We look for the pressure that brings the lattice parameter c of Y2Al8Co (P4/mmm) to 10.98 Å, allowing a tolerance of 0.03 Å. The calculations use CHGNet 0.3.0 in the chgnet package. Calculations are available only at 0, 5, 10 and 15 GPa, so the answer has to be one of these settings.

The first run, at 0 GPa, gives 11.45 Å. At present the result is too high. We know that pressure usually shortens the lattice parameters, and this points towards 5 GPa. That setting gives 11.14 Å. The last step went the right way but not far enough, so we move on to 15 GPa. It gives 10.89 Å. The linear estimate from the last two runs is about 11.4 GPa. The nearest setting we can use is 10 GPa, giving 10.99 Å. We have thus reached 10.98 Å within the tolerance, and the search finishes here.

Here, in the order they were made, are all the runs discussed above.

\begin{tabular}{lr}
\hline
pressure (GPa) & c (Å) \\
\hline
0 & 11.45 \\
5 & 11.14 \\
15 & 10.89 \\
10 & 10.99 \\
\hline
\end{tabular}